## Tuning the in-plane stress of PdH12C12N2Cl4 (P-1) by biaxial strain in the (001) plane

The in-plane stress of PdH12C12N2Cl4 (P-1) should reach 0.115 GPa within 0.003 GPa. The biaxial strain in the (001) plane is varied to find the point. Method: r2SCAN+D3(BJ), program: the unnamed code. Calculations can be done for -1, -0.5, +0.5 and +1 % and for no other settings.

At -0.5 %, the first calculation gives -0.120 GPa.

Current value: too low. Since more stretching needs more tensile stress, the search moves toward +0.5 %. The run at +0.5 % gives 0.107 GPa.

The change was in the right direction. A further step to +1 % gives 0.120 GPa.

Result: no available setting fits. The target of 0.115 GPa falls between +0.5 % and +1 %. Neither result is within the tolerance. Best result: +1 %, with 0.120 GPa. A straight line between the two would hit the target near +0.81 %.

Each run from the steps above is listed here. The order is the order of the runs.

| strain (%) | in-plane stress (GPa) |
|---|---|
| -0.5 | -0.120 |
| 0.5 | 0.107 |
| 1 | 0.120 |